**VN (WC type): finding the thickness of a film with (11-20) faces that gives the wanted density of states near the Fermi level**

At what thickness of a film with (11-20) faces does the density of states near the Fermi level of VN (WC type) reach 1.044 states/eV per atom, within 0.020 states/eV per atom? We answer this with PBE calculations in GPAW 26.7.0. Keep the available settings in mind. They are 4.1, 5.5, 6.9 and 8.2 Å, and nothing in between.

At 8.2 Å, the first run gives 0.639 states/eV per atom. The first run sat at one end of the settings, and the value was too low. There is nowhere to go but the other way. So the next run uses 6.9 Å, which gives 0.681 states/eV per atom. We moved in the right direction but fell short. So we go on to 5.5 Å. It gives 0.791 states/eV per atom. The last step helped but did not reach the target. We go further, to 4.1 Å. It gives 1.050 states/eV per atom. That is within the tolerance, so the search stops here.